The aim was a mean nearest-neighbour distance of 2.4242 Å for Al3InAs4 (P-43m), with a tolerance of 0.0030 Å, reached by varying the pressure. All runs were done in VASP at the PBEsol level. Runs were available for 0, 1.5, 3 and 6 GPa, and only for these.

A first run was made at 0 GPa. It gave 2.4863 Å. The value so far was too high. Because pressure usually brings the atoms closer together, the next run used 1.5 GPa, which gave 2.4687 Å. A linear estimate from the last two runs put the target at about 5.3 GPa. The run was made at 6 GPa, the closest setting available, and gave 2.4243 Å. With this the target of 2.4242 Å was met within the tolerance, and the search stopped.